Calculations with PBE0@PBE in GPAW are made for one candidate after another, to find which of 13 films with (100) faces that contain phosphorus has an ionisation energy of 6.175 eV within 0.050 eV. Before these calculations, the structures were relaxed with PBE, which is not the method used here.

The table below lists the band gap for each candidate, taken from earlier calculations.

| candidate | crystal structure | film | band gap (eV) |
|---|---|---|---|
| Al6Ga4As5P5(100) | – | 8 Å, P at the surface | 2.56 |
| Ga3As2P(100) | Imm2 | 4.0 Å | 3.15 |
| In5AsP4(100) | Imm2 | 8.5 Å | 2.29 |
| AlPO4(100) | I-4 | 7.6 Å | 6.25 |
| Na3PSe4(100) | P-42_1c | 11.1 Å | 3.17 |
| SrZnPF(100) | P4/nmm | 4.0 Å | 2.81 |
| AlGa3BP5(100) | – | 9 Å, B at the surface | 2.20 |
| AlGa4P5(100) | – | 9 Å, Ga at the surface | 2.54 |
| AlGa2P2N(100) | Imm2 | 7.3 Å | 1.92 |
| AlGa2P3(100) | Cmc2_1 | 5.8 Å | 2.59 |
| AlGa3InP5(100) | – | 9 Å, In at the surface | 2.58 |
| Al3Ga2As2P3(100) | Imm2 | 4.0 Å | 3.42 |
| Ga3In2P5(100) | Imm2 | 4.0 Å | 3.20 |

Earlier results for films with (100) faces that contain phosphorus show that those with a larger band gap mostly have a higher ionisation energy. This guides the choice of candidates.

The calculation for AlGa3InP5(100), the first candidate, gives an ionisation energy of 5.224 eV.

The value lies below the target. The next candidate has a larger band gap: Al3Ga2As2P3(100), at 3.42 eV, which gives 6.520 eV.

By a linear estimate from the last two results, the target corresponds to a band gap of about 3.20 eV. The nearest remaining candidate is Ga3In2P5(100), at 3.20 eV. It gives 6.354 eV.

This is too high, so a crystal with a smaller band gap is taken next: Ga3As2P(100), whose band gap is 3.15 eV. It gives 6.146 eV.

This matches the target of 6.175 eV within the tolerance, so the search is complete.